### Finding the biaxial strain in the (0001) plane that gives IrPbAsP (P3m1) a chosen density

For IrPbAsP (P3m1), the density depends on the biaxial strain in the (0001) plane. The search seeks a density of 8.70 g/cm³, within 0.02 g/cm³. The calculations use VASP with PBEsol. Runs can be made at -2, -1, 0, +1 and +2 % only.

A first calculation at 0 % yields 8.80 g/cm³. The result so far was too high. Since stretching a crystal usually lowers its density, the next run used +2 %. It gave 8.62 g/cm³. A straight line through the last two runs reaches the target at about +1.1 %. The nearest available setting is +1 %. It gives 8.70 g/cm³. The value is within the tolerance of the target, so the search stopped.

All runs are given in the following table. They appear in the order in which they were made.

| strain (%) | density (g/cm³) |
|---|---|
| 0 | 8.80 |
| 2 | 8.62 |
| 1 | 8.70 |